### Picking out one of the crystals of three elements by its band gap

Which of 10 crystals of three elements has a band gap of 0.20 eV, within 0.05 eV? We calculate the band gap with PBE+SOC in SIESTA, one candidate at a time. PBEsol supplies the relaxed structures on which these calculations rest. We already know the mean atomic mass of every candidate, as the table shows.

| candidate | structure | mean atomic mass (u) |
|---|---|---|
| NaZnAs | P4/nmm | 54.4 |
| Sn4Se3S | P4/mmm | 93.0 |
| GeSn2Pb3 | P3m1 | 155.3 |
| NaZnP | P4/nmm | 39.8 |
| CsRbH2 | R-3m | 55.1 |
| Ga2InP3 | I-4m2 | 57.9 |
| Pb4Se3S | Pm-3m | 137.2 |
| Bi2SeO2 | I4/mmm | 105.8 |
| Ga2AsN | P3m1 | 57.1 |
| GaInBi2 | P-4m2 | 150.6 |

Earlier results for crystals of three elements show that those with a higher mean atomic mass mostly have a smaller band gap. We use this to guide the choice.

We begin the search with NaZnP and obtain 1.13 eV. Since the value lies above the target, we move to a higher mean atomic mass and take Sn4Se3S, at 93.0 u. It yields 0.17 eV. That value matches the target, 0.20 eV, and the search ends after two runs.